# Screening crystals of four elements by band gap on the k-point mesh

This part of the data set looks for a crystal among 10 crystals of four elements whose band gap on the k-point mesh is 1.27 eV, to within 0.10 eV. Candidates are calculated one after the other with PBE+U in VASP. A gap below 0.1 eV counts as zero. Before any calculation of the target property, the mean atomic mass of every candidate was already available, as listed below.

```
candidate	mean atomic mass (u)
VTl2I6O18 (P-1)	55.89
LiMn3Co4O12 (Im-3)	29.97
Ho2FeTcO6 (I4/m)	57.87
VTlOF4 (P2_1/c)	49.62
Gd2Hg2Pt4As3 (I4_1/amd)	156.43
Ca2FeP2O8 (C2/m)	25.07
RbCrNiF6 (Imma)	34.46
CaV3CoO10 (P-1)	27.46
Ba3V2IrO9 (P6_3/mmc)	56.67
Ba2MnTeO6 (I4/mmm)	55.32
```

For crystals of four elements, earlier results show that the mean atomic mass and the band gap on the k-point mesh mostly move in opposite directions, with a higher mean atomic mass usually meaning a smaller band gap on the k-point mesh. This pattern guided which candidates were tried.

The search begins with Ba3V2IrO9, and the calculation gives 0.00 eV. The result is too low. A crystal with a lower mean atomic mass is chosen next, namely Ca2FeP2O8, with 25.07 u, and the calculation gives 4.34 eV. From a straight line through the previous two points, the target should correspond to a mean atomic mass of about 47.42 u. The candidate nearest to this is VTlOF4, with 49.62 u, which gives 2.96 eV. To bring the value down, the search turns to VTl2I6O18, which has a higher mean atomic mass of 55.89 u. Its result is 1.72 eV. The search therefore closed without finding a suitable crystal. Both the rule that guided it and the values obtained so far suggest a mean atomic mass between 55.89 u and 56.67 u, yet none of the candidates still untried lies within those bounds. The value for VTl2I6O18, 1.72 eV, was the closest one reached.